So here's the problem: of 11 crystals of space group P2_1/c that contain carbon, which one has a minimum optical phonon frequency of 29.4 cm⁻¹, to within 0.7 cm⁻¹? We'll compute the minimum optical phonon frequency one candidate at a time, with rVV10 in the unnamed plane-wave code. The table below lists the mean nearest-neighbour distance for every candidate, taken from earlier calculations.

| candidate | mean nearest-neighbour distance (Å) |
|---|---|
| H2SeC4N | 1.2920 |
| CdH6C2 | 1.2153 |
| ZnH6C2 | 1.1939 |
| H3SeC4 | 1.2253 |
| H3C4O | 1.1570 |
| H4C5 | 1.1272 |
| TeH3C4 | 1.2519 |
| H3C4S | 1.2053 |
| H10C14SNO | 1.1820 |
| HC5SIO | 1.4063 |
| HC2 | 1.2023 |

Earlier results for crystals of space group P2_1/c that contain carbon show that those with a larger mean nearest-neighbour distance mostly have a lower minimum optical phonon frequency. That gives us a way to choose the next candidate.

1. We start with CdH6C2, and its minimum optical phonon frequency comes out at 26.1 cm⁻¹.
2. The value is below the target, so we move to ZnH6C2, with its smaller mean nearest-neighbour distance of 1.1939 Å. It gives 23.2 cm⁻¹.
3. The rule of thumb doesn't hold for ZnH6C2: the result got further from the target, so other things matter besides the mean nearest-neighbour distance. Since that's too low, we look for a smaller mean nearest-neighbour distance. For H3C4O the mean nearest-neighbour distance is 1.1570 Å, and the result is 41.5 cm⁻¹.
4. Using a straight line through the two latest results, we'd want a mean nearest-neighbour distance of about 1.1814 Å. Among those left, H10C14SNO is nearest at 1.1820 Å, and its result is 29.8 cm⁻¹.

So this crystal is the match, and the search ends after four runs.